## Setting the volume per atom of Al2AsP (R3m) by adjustment of biaxial strain in the (0001) plane

This memo describes a search for the biaxial strain in the (0001) plane at which Al2AsP (R3m) has a volume per atom of 21.795 Å³, with a tolerance of 0.030 Å³. The calculations use PBEsol in VASP. Calculations are available only at the following settings: -1, -0.5, 0, +0.5 and +1 %.

An initial run is made at −1 % and gives 21.344 Å³. At this stage the result is too low. It is known that stretching a crystal usually gives it more volume. The search therefore moves to −0.5 %, where the value is 21.499 Å³. The linear estimate based on the last two runs is approximately +0.45 %. The closest setting that can be used is +0.5 %, and it yields 21.813 Å³. The result is close enough to the target, and the search stops after three runs.